### Matching a prescribed electron affinity within films with (0001) faces

Among 15 films with (0001) faces, one with an electron affinity of 2.22 eV within 0.10 eV is sought. Candidates are calculated one after another using PBE in VASP 6.6.1. The table below lists the band gap of each candidate, taken from earlier calculations.

```
candidate        crystal structure                     film  band gap (eV)
MgSiO3(0001)                   R-3                   13.7 Å           4.05
Na3P(0001)                P6_3/mmc                   17.7 Å           0.45
La2Cl3F3(0001)                   –    9 Å, F at the surface           4.21
Te(0001)                    P3_121                    6.0 Å           0.41
SrCd2P2(0001)                P-3m1                   14.6 Å           0.70
SiSn(0001)                   P-6m2         21.1 Å, H-capped           0.15
Rh2S3(0001)                   R-3c                   10.6 Å           0.37
LiTaO3(0001)                   R-3                   19.3 Å           4.41
Lu2O3(0001)                  P-3m1                   17.3 Å           3.92
Rh4Ir2S9(0001)                   –   8 Å, Ir at the surface           0.15
LaCl3(0001)                 P6_3/m                    4.4 Å           4.55
In2S3(0001)                   R-3c                   11.9 Å           0.93
MgZnSn2O6(0001)                  –  10 Å, Zn at the surface           2.47
In2Rh4S9(0001)                   –   8 Å, In at the surface           1.01
TiZnO3(0001)                   R-3                   14.1 Å           3.09
```

Among films with (0001) faces, a larger band gap has in earlier results mostly gone together with a smaller electron affinity, and the selection follows this relation. The first candidate is Lu2O3(0001), with an electron affinity of 2.67 eV. This is too high, so a crystal with a larger band gap is taken next: LiTaO3(0001), whose band gap is 4.41 eV. It gives 2.31 eV. This crystal thus meets the target of 2.22 eV within the tolerance and ends the search after two runs.